Using MACE and MACE-MPA-0, the transverse speed of sound of 12 crystals of space group Pm is calculated one candidate at a time until a value of 1.67 km/s within 0.06 km/s is found.

Listed below is the mean nearest-neighbour distance of every candidate, as known from earlier calculations.

\begin{tabular}{lr}
\hline
candidate & mean nearest-neighbour distance (Å) \\
\hline
Ni2PdPtSi3Ge & 2.3458 \\
BaZrAl4Si3Ge & 2.5726 \\
Ti4Ni3IrSi4 & 2.4183 \\
ZrTiNb2O8 & 2.0437 \\
Cu2AgPd3Sn2 & 2.7483 \\
Ni4Pt4Si5Ge3 & 2.3673 \\
ZrNi2PtSi4 & 2.3709 \\
Al2In2BiP3 & 2.4990 \\
NdFe3B4 & 2.0019 \\
In3SbAsP & 2.6604 \\
Co6Ni2SiGe3 & 2.3507 \\
Mn3Ni3Sn2 & 2.5668 \\
\hline
\end{tabular}

For crystals of space group Pm, earlier results indicate that the transverse speed of sound is mostly lower where the mean nearest-neighbour distance is larger. Candidates are chosen accordingly.

The first candidate is Ti4Ni3IrSi4, with a calculated transverse speed of sound of 3.54 km/s.

A larger mean nearest-neighbour distance is sought because the last value is too high. The candidate In3SbAsP (2.6604 Å) is taken and gives 1.95 km/s.

By linear estimate, the target corresponds to a mean nearest-neighbour distance of about 2.7030 Å. The next candidate is therefore Cu2AgPd3Sn2, whose mean nearest-neighbour distance is 2.7483 Å. It gives 1.69 km/s.

This is the crystal that was looked for. The search is concluded after three runs.